This search looks through 15 crystals of three elements for a mean nearest-neighbour distance of 2.38 Å, within 0.05 Å. I ran PBE calculations in CP2K 2026.2 for one candidate after another.

Known mean atomic mass of the candidates:

| candidate | structure | mean atomic mass (u) |
|---|---|---|
| Pb5SeS4 | P-1 | 124.3 |
| ZnSiAs2 | P3m1 | 60.8 |
| Al4Sb3P | Pmm2 | 63.0 |
| CsReO4 | I4_1/amd | 63.9 |
| TiAlNi2 | Heusler | 48.1 |
| AlGaCo | half-Heusler | 51.9 |
| CoPt3Si4 | P2_1/m | 94.6 |
| SiSnC2 | P3m1 | 42.7 |
| Ga5BiSb4 | R3m | 104.5 |
| LuAlO3 | P6_3/mmc | 50.0 |
| SrTiSi2 | Pmc2_1 | 47.9 |
| Al3BN4 | P3m1 | 18.5 |
| TiSiO4 | Pmc2_1 | 23.3 |
| Zr2MoN3 | P-3m1 | 53.4 |
| Zr4AlSn | P-6m2 | 85.1 |

Earlier results for crystals of three elements show that those with a higher mean atomic mass mostly have a larger mean nearest-neighbour distance. I use this to guide the choice.

My first calculation was for CsReO4. It gave 1.98 Å. The result is below the target. Next came CoPt3Si4, with a higher mean atomic mass of 94.6 u, which gave 2.38 Å. This is the crystal the search was meant to find, and no further candidates need checking.